# Screening crystals that contain sulfur for a target mean nearest-neighbour distance

Goal: one of 10 crystals that contain sulfur with a mean nearest-neighbour distance of 2.47 Å, within 0.02 Å. Candidates are calculated singly with rVV10 in the unnamed plane-wave code. I start from the known mean atomic mass of the candidates, listed here.

\begin{tabular}{lrr}
\hline
candidate & structure & mean atomic mass (u) \\
\hline
ZrHfTeS3 & Cm & 82 \\
SiS2 & CdI2 type & 31 \\
ScInGe2S5 & P3m1 & 52 \\
WMoS4 & P-3m1 & 68 \\
ZrNb3S8 & P-3m1 & 52 \\
TiS2 & Cm & 37 \\
Cd2SeS & P4/nmm & 84 \\
Hg8WSe6S & P3m1 & 143 \\
SeC2S2N2 & Pnma & 28 \\
SiPS3 & Pc & 31 \\
\hline
\end{tabular}

For crystals that contain sulfur, earlier results link a higher mean atomic mass to a larger mean nearest-neighbour distance in most cases. I pick candidates with this in mind.

First I calculate Cd2SeS and get 2.75 Å.

That is too high, so I take a crystal with a lower mean atomic mass next: ScInGe2S5, whose mean atomic mass is 52 u. It gives 2.57 Å.

Above the target. A crystal with a lower mean atomic mass comes next, TiS2 with 37 u, giving 2.46 Å.

This crystal meets the target, and I end the search.